The effective hole mass across crystals that contain magnesium and how to locate a target value

Here we search 11 crystals that contain magnesium for an effective hole mass of 0.298 mₑ within 0.050 mₑ. We run PBE calculations in Quantum ESPRESSO 7.5, one candidate after the other. From earlier calculations we already know the minimum direct gap of every candidate. These values are collected in the following table.

```
candidate    structure  minimum direct gap (eV)
MgTa2SnO8         Amm2                      2.4
Mg5Zn2O7        I4/mmm                      3.2
Mg2ZnPbTe4         R3m                      1.4
MgZnCd2S4          I-4                      1.7
Mg2Cd2Te3Se        R3m                      0.7
MgSiP2           I-42d                      1.4
MgAl2O4            R3m                      4.4
MgZnCl4           Cmmm                      3.3
MgZn6O7             Cm                      0.9
MgZn4SeS4          R3m                      1.7
Mg4ZnS5           C2/m                      2.1
```

The search is guided by a trend seen in earlier results for crystals that contain magnesium, where a larger minimum direct gap mostly goes with a larger effective hole mass.

The search starts at MgZnCd2S4, and the effective hole mass we obtain is 0.419 mₑ. The result is above the target, so the next candidate should have a smaller minimum direct gap. We take Mg2ZnPbTe4, whose minimum direct gap is 1.4 eV, and get 0.953 mₑ. Here the rule of thumb fails: Mg2ZnPbTe4 takes us further from the target. The minimum direct gap alone does not decide the result, but we continue. To bring the result down, we pick a crystal with a smaller minimum direct gap, namely Mg2Cd2Te3Se at 0.7 eV. The calculation gives 0.290 mₑ. So this crystal fits the target within the tolerance, and we stop here.